Task: among 11 crystals that contain copper, find one with a formation energy of -0.8937 eV/atom (tolerance 0.0500 eV/atom). Method: PBEsol, in GPAW 26.7.0, one candidate per run. The mean nearest-neighbour distance of each candidate is known from earlier calculations:

| candidate | structure | mean nearest-neighbour distance (Å) |
|---|---|---|
| Co3Cu | Cu3Au type | 2.48 |
| HfCu2WO6 | R-3 | 1.96 |
| Cu5Pt | P-3m1 | 2.53 |
| Co3NiCu3Ag | P-6m2 | 2.49 |
| MgFeCuMo | P4mm | 2.58 |
| AlCuPt | Imm2 | 2.61 |
| Cu2Rh | CdI2 type | 2.54 |
| CdCuS2 | C2/m | 2.37 |
| ZnCuO2 | P4/mmm | 2.11 |
| CuInS2 | Ama2 | 2.33 |
| CuAu3 | Cu3Au type | 2.83 |

In earlier results for crystals that contain copper, the formation energy is mostly higher where the mean nearest-neighbour distance is larger. This is used to select among the candidates.

For CuAu3, the first candidate, the formation energy is -0.0179 eV/atom. Too high. Next candidate, smaller in mean nearest-neighbour distance: Cu5Pt (2.53 Å), with -0.0262 eV/atom. Too high, so a crystal with a smaller mean nearest-neighbour distance is next: ZnCuO2, with mean nearest-neighbour distance 2.11 Å. It gives -0.9039 eV/atom. This crystal is the one sought, and the search ends.